Using VASP with PBE, we search for the biaxial strain in the (100) plane at which the minimum direct gap of ScAl3O6 (Cm) equals 4.395 eV, allowing 0.005 eV. Runs can be performed at -0.5, 0, +0.5 and +1 %, but not at any intermediate setting.

Starting at +0.5 %, we obtain 4.358 eV. The result falls short of the target, and with one point the direction is unclear. At +1 % we obtain 4.395 eV. This is within the tolerance, so the search ends here after two runs.